I looked for the share of Ni replaced by Pd that brings the Debye temperature of Ni (fcc) to 482.9 K, within 10.0 K, using PET-OMat-S in UPET and trying one setting after another. I should add that I can only run the calculations at 0, 25, 50, 75 and 100 % and at nothing in between.

At 75 %, the first calculation came out at 306.1 K. The value was too low. A single run says nothing about the direction, so the second run went to 50 %, where the result was 355.1 K. This was in the right direction but still short, so I continued to 0 % and got 483.2 K. Since this lies within the tolerance, the search was complete after three runs. Interpolating between the runs, exactly 482.9 K would be reached at about 0.1 %.